Using MACE-MPA-0 in MACE, we go through 13 crystals of space group Cmcm one by one, looking for a maximum zone-centre phonon frequency without LO shift of 429 cm⁻¹ within 30 cm⁻¹. For each candidate, the volume per atom from earlier calculations is as follows.

```json
[
  {"candidate": "YTlGe", "volume per atom (Å³)": 24.8},
  {"candidate": "WO3", "volume per atom (Å³)": 14.5},
  {"candidate": "BaZr2PbO6", "volume per atom (Å³)": 15.1},
  {"candidate": "Au2PbP2", "volume per atom (Å³)": 21.7},
  {"candidate": "ThAu", "volume per atom (Å³)": 26.4},
  {"candidate": "VNiO3", "volume per atom (Å³)": 14.3},
  {"candidate": "TaCuO3", "volume per atom (Å³)": 16.8},
  {"candidate": "Na2TeO4", "volume per atom (Å³)": 16.2},
  {"candidate": "Li4SiO4", "volume per atom (Å³)": 9.5},
  {"candidate": "MgAs2O5", "volume per atom (Å³)": 12.3},
  {"candidate": "BaCdSO", "volume per atom (Å³)": 22.5},
  {"candidate": "LiCuSi2", "volume per atom (Å³)": 15.7},
  {"candidate": "CeNO4", "volume per atom (Å³)": 17.3}
]
```

In earlier results for crystals of space group Cmcm, the ones whose volume per atom is larger mostly have a maximum zone-centre phonon frequency without LO shift that is lower, so the volume per atom is a useful guide here.

1. The first candidate is YTlGe, and its maximum zone-centre phonon frequency without LO shift comes out as 136 cm⁻¹.
2. Too low a value calls for a smaller volume per atom. The candidate Au2PbP2, with 21.7 Å³, is calculated next and gives 427 cm⁻¹.

So this is the one, and no further candidates need checking.